The question here is which thickness of a hydrogen-capped film with (10-10) faces brings the ionisation energy of SiGe (wurtzite) to 4.243 eV, within 0.010 eV. We answer it with PBEsol calculations in Quantum ESPRESSO 7.5. Only 6.8, 10.1, 13.5 and 16.9 Å are available as settings for the runs.

The search opens at 13.5 Å, with a result of 4.289 eV.

The value is above the target, and it is not yet clear which way the setting should change. At 16.9 Å the result is 4.243 eV.

This is close enough to the target of 4.243 eV, and the search stops.